We now use VASP and PBEsol to find out at what pressure the density of Hf4Ti4CN7 (Amm2) comes to 10.206 g/cm³, allowing a tolerance of 0.030 g/cm³. You cannot pick any setting you like, though. A run can be carried out at 0, 5, 10 and 20 GPa only.

Starting at 10 GPa, we obtain 10.366 g/cm³. At the moment the value is too high. It helps to recall that pressure raises the density. Following this, we choose 5 GPa, and the result is 10.202 g/cm³. This is near enough to 10.206 g/cm³, so we stop after two runs.